**Finding a crystal with a set formation energy among crystals of space group P-6m2 that contain bromine**

There are 9 candidates, all crystals of space group P-6m2 that contain bromine. The goal is a formation energy of −0.686 eV/atom, with a tolerance of 0.030 eV/atom. Calculations use PBEsol in CP2K, one crystal at a time.

Earlier calculations supply the volume per atom for each candidate. The table below gives them.

| candidate | volume per atom (Å³) |
|---|---|
| In3IBr2 | 35.882 |
| Ni2AsBr | 15.979 |
| Ni2SbBr | 17.484 |
| NbCu2BrN2 | 13.019 |
| Ag3IBr2 | 25.062 |
| TaCu2BrN2 | 12.921 |
| K3IBr2 | 38.250 |
| Cu2PBrN2 | 11.763 |
| Ni2PBr | 14.864 |

Earlier results cover crystals of space group P-6m2 that contain bromine. In these, the formation energy is mostly lower where the volume per atom is larger. The search uses this as a guide.

First up: K3IBr2, with a calculated formation energy of −1.785 eV/atom. The result falls short of the target. So the search moves to a smaller volume per atom, picking Ni2SbBr (17.484 Å³). The result is −0.006 eV/atom. By a linear estimate, the target lies near a volume per atom of 25.422 Å³. The next candidate is Ag3IBr2 (25.062 Å³), the closest left. It gives −0.334 eV/atom. The linear estimate calls for a volume per atom near 33.194 Å³. The closest remaining candidate is In3IBr2, with 35.882 Å³. The result is −0.666 eV/atom. In3IBr2 gives −0.666 eV/atom. This meets the target, after four runs.